Adjusting thickness of a film with (11-20) faces in ZnHgSe2 (R3m) until the electron affinity matches the target

Target for ZnHgSe2 (R3m): an electron affinity of 4.601 eV, within 0.040 eV. I change the thickness of a film with (11-20) faces and calculate each setting with LDA in CP2K. The settings open to me are 4.1, 6.2, 8.3 and 10.4 Å, and nothing else.

First setting tried: 4.1 Å. Result: 3.905 eV.
My starting point was already at the end of the range, and the result there was too low. That leaves only one direction to go, so the next run was 8.3 Å, which gave 4.488 eV.
The last step went the right way but not far enough, so I went further, to 10.4 Å. It gives 4.619 eV.
That matches 4.601 eV within tolerance. Done.